The question here is at which biaxial strain in the (0001) plane the birefringence of SiC (R3m) reaches 0.0640, within 0.0040. We answer it with PBEsol calculations in VASP. Runs can only be done at the following settings: -1.2, 0, +1.2 and +2.4 %.

The first result, at 0 %, is 0.0515. That falls short of the target. To see which way to go we need a second run, at +2.4 %, and it gives 0.0089. From a straight line through the last two points, the target should be at roughly −0.7 %. At −1.2 %, the nearest setting, we get 0.0709. Between the neighbouring settings −1.2 % and 0 %, the result passes 0.0640, but neither run is close enough to count. The best we have is −1.2 %, with 0.0709. If the result changed linearly between the two, the target would be reached at about −0.8 %.